We look among 12 crystals that contain oxygen for one with a refractive index of 2.19, within 0.01. The refractive index is calculated with SOGGA in VASP, one candidate after another.

As a starting point, earlier calculations supply the band gap of each candidate, summarised below.

| candidate | structure | band gap (eV) |
|---|---|---|
| HfSi3O8 | Immm | 3.5 |
| Al2O3 | R-3c | 6.0 |
| Hf3SiO8 | Immm | 2.7 |
| HfSiO4 | I4_1md | 3.3 |
| Y3AlO6 | R3 | 4.5 |
| YAlO3 | R-3c | 5.0 |
| BaTiO3 | P4mm | 1.8 |
| YAl3O6 | R3 | 4.9 |
| MgTiO3 | R-3 | 3.6 |
| TeO3 | R-3c | 1.4 |
| Y2O3 | R-3c | 4.3 |
| GeO2 | rutile | 1.6 |

Among crystals that contain oxygen, a larger band gap mostly goes with a lower refractive index, as earlier results show. This tells us which candidates to try first. The search opens with BaTiO3, which gives 2.53. To bring the value down, the next candidate is Y2O3, with a larger band gap, namely 4.3 eV. Its result is 2.06. A straight line through the last two results puts the target at a band gap of about 3.6 eV. Of the candidates left, MgTiO3 comes nearest, at 3.6 eV, and it gives 2.18. This value lies within the tolerance of the target, so this crystal is the one we were looking for.